The aim here is to find, among 11 crystals that contain niobium, one with a formation energy of −0.74 eV/atom to within 0.06 eV/atom. Each candidate is calculated in turn using PBEsol in Quantum ESPRESSO.

Earlier calculations give the mean nearest-neighbour distance of each candidate, as listed below.

| candidate | structure | mean nearest-neighbour distance (Å) |
|---|---|---|
| Na2TaNbO6 | R3 | 2.012 |
| NbInPb2O6 | Amm2 | 2.034 |
| Ta2NbSi6 | C222 | 2.565 |
| NbV4Si3 | I4/mcm | 2.437 |
| TiTaNbN3 | P3m1 | 2.144 |
| HfNbC2 | P-6m2 | 2.247 |
| Nb3SnPb2O9 | P4/mmm | 2.180 |
| TaNb2CN2 | Immm | 2.178 |
| Nb3P2C | P-3m1 | 2.376 |
| NbCu3S4 | I-42m | 2.266 |
| NbW4 | R-3m | 2.737 |

Among crystals that contain niobium, earlier results indicate that the mean nearest-neighbour distance and the formation energy tend to rise together. This is used to guide the choice.

The first candidate is Ta2NbSi6, with a formation energy of −0.61 eV/atom. With the result above the target, we try Nb3P2C, whose mean nearest-neighbour distance of 2.376 Å is smaller. Its result is −0.62 eV/atom. The last result is too high, which points to a crystal with a smaller mean nearest-neighbour distance. For NbCu3S4, with 2.266 Å, we get −0.55 eV/atom. This moves away from the target despite the rule of thumb, a reminder that the mean nearest-neighbour distance is only a rough guide. We continue with NbCu3S4 set aside. Since the result is above the target, the next candidate should have a smaller mean nearest-neighbour distance. We pick Nb3SnPb2O9 (2.180 Å), which gives −2.05 eV/atom. A linear estimate from the last two results points to a mean nearest-neighbour distance near 2.255 Å. The nearest remaining candidate is HfNbC2, at 2.247 Å, which yields −0.70 eV/atom. That makes it the crystal the search was after, and it ends after five runs.